# Transverse speed of sound across crystals of space group P-42m

This entry looks for a transverse speed of sound of 2.938 km/s, to within 0.050 km/s, among 9 crystals of space group P-42m, calculating one candidate at a time with PET-OMat-S+D3(BJ) in UPET.

Known volumes per atom of the candidates, taken from earlier calculations:

```
candidate  volume per atom (Å³)
Cd4TeSe2S                 29.21
In4Sb2AsP                 30.94
Zn4TeSe2S                 23.16
Cd4Te2SeS                 30.65
AlGa2BN4                   9.64
In4SbAs2P                 29.37
Zn4Te2SeS                 24.50
Ga5CuS8                   20.18
Mg4Te2SeS                 28.17
```

Guiding the choice: in earlier results for crystals of space group P-42m, those with a larger volume per atom mostly had a lower transverse speed of sound. For Cd4TeSe2S, the first candidate, the calculated transverse speed of sound is 1.554 km/s. Below target, so the next pick is Ga5CuS8, whose volume per atom, 20.18 Å³, is smaller. Result: 2.910 km/s. Close enough to 2.938 km/s. This crystal is the one, found after two runs.